# NaBr (rock salt): finding the biaxial strain in the (001) plane that gives a target density

To find the biaxial strain in the (001) plane at which NaBr (rock salt) has a density of 3.182 g/cm³, within 0.008 g/cm³, a series of PBE calculations was run in VASP. Runs can be performed at -1.2, 0, +1.2 and +2.4 %, and at no settings in between.

We start at 0 %, where the calculation yields 3.129 g/cm³. At this point the result is too low. It is known that stretching a crystal usually lowers its density. This points the search toward -1.2 %, where the value is 3.186 g/cm³. Since this falls within the tolerance, the search is finished.